This search covers 11 crystals that contain antimony. We seek a Young's modulus of 41.5 GPa within 3.0 GPa. Each candidate is calculated in turn with PET-MAD-S 1.6+D3(BJ) in UPET.

Known values of volume per atom from earlier calculations:

| candidate | structure | volume per atom (Å³) |
|---|---|---|
| Sc2In2Sb3F3 | C2 | 24.9 |
| Li6SbAs | P4/nmm | 15.2 |
| Ga3In3Sb2As4 | Cm | 27.1 |
| Ga5SbAs2P2 | R3m | 22.5 |
| GeSnSb4Te8 | Cm | 31.9 |
| AlGaIn3Sb5 | Cm | 32.0 |
| Ga3In2SbAs4 | I-4m2 | 25.7 |
| AlGaSbAs | R3m | 25.4 |
| Sb4Te2Se3S | Pm | 28.4 |
| Sb2SeSI2 | Pmc2_1 | 31.0 |
| Al4SbAs2P | Cm | 23.5 |

In earlier results for crystals that contain antimony, a lower Young's modulus mostly comes with a larger volume per atom. Candidates are chosen with this in mind.

The first candidate is Al4SbAs2P. Its Young's modulus comes out at 94.9 GPa. This is too high, so a crystal with a larger volume per atom is next: GeSnSb4Te8, with 31.9 Å³. It gives 43.6 GPa. The result is close enough to 41.5 GPa, so this is the crystal looked for.